One by one, 11 crystals of three elements can be calculated with PBE+rVV10L in VASP 6.6.1. The question is which of them has an effective electron mass of 0.22 mₑ, within 0.03 mₑ. These calculations start from structures that had already been relaxed with PBE. Earlier calculations supply one number per candidate, the band gap:

| candidate | band gap (eV) |
|---|---|
| La2MgO4 (I4/mmm) | 2.440 |
| CaTi2O5 (Pmmn) | 2.986 |
| Mg6SeS5 (P3m1) | 2.620 |
| Ge2SnN4 (P2_1/m) | 0.863 |
| Ga5InP6 (Cm) | 1.078 |
| Li2PbO2 (C2/c) | 2.322 |
| Si3SnC4 (P-43m) | 1.715 |
| Cd6SeS5 (P3m1) | 0.641 |
| ScNbO4 (Cmmm) | 2.045 |
| ZnSnO3 (C2/m) | 1.535 |
| Zn6SeS5 (P3m1) | 1.426 |

Among crystals of three elements, a larger band gap has mostly gone with a larger effective electron mass in earlier results, and the search uses this to pick candidates.

Calculated first, Ga5InP6 yields an effective electron mass of 0.09 mₑ. Since the result is too low, the search turns to Zn6SeS5, whose band gap is larger at 1.426 eV. Its result is 0.15 mₑ. The last two results, taken along a straight line, suggest a band gap of about 1.832 eV. Among the remaining candidates, Si3SnC4 with 1.715 eV lies closest. Its result is 0.57 mₑ. A straight-line estimate from the last two runs calls for a band gap of around 1.474 eV. Next comes ZnSnO3, the nearest remaining candidate at 1.535 eV, which gives 0.24 mₑ. This is the crystal the search was looking for, found after four runs.